Among 9 crystals of four elements, which one reaches a band gap of 2.58 eV, within 0.10 eV? We calculate the band gap with vdW-DF3-opt1 in Quantum ESPRESSO 7.5, candidate by candidate. The atomic positions and cells had already been relaxed with HSE06. We already know the mean atomic mass of every candidate. It is listed below:

| candidate | structure | mean atomic mass (u) |
|---|---|---|
| La2MgSiO6 | R-3 | 42.6 |
| La2SeNF | C2/m | 78.0 |
| In4CdP4S | R3m | 72.8 |
| Mg2InAgS4 | I-42m | 49.9 |
| Zn2GaNO2 | Cmc2_1 | 41.1 |
| ZnInAgTe3 | Cm | 111.8 |
| AlAgHg2S4 | I-42m | 83.0 |
| TaVBi2O8 | I-4m2 | 64.8 |
| La2TaNbS8 | C2 | 67.3 |

For crystals of four elements, mean atomic mass and band gap tend to move in opposite directions. A higher mean atomic mass mostly means a smaller band gap. This trend steers the search.

Starting with La2MgSiO6, we obtain 4.09 eV. The last result is too high. So the next candidate has a higher mean atomic mass: La2TaNbS8, at 67.3 u. It gives 0.58 eV. Drawing a straight line through the last two results gives about 53.2 u for the mean atomic mass. Of those left, Mg2InAgS4 (49.9 u) is nearest: 1.63 eV. The search ends here without a match. From the results so far and the rule that guided the search, the wanted crystal should have a mean atomic mass between 42.6 u and 49.9 u. None of the untried candidates has a mean atomic mass in that range. The closest result was that of Mg2InAgS4, at 1.63 eV.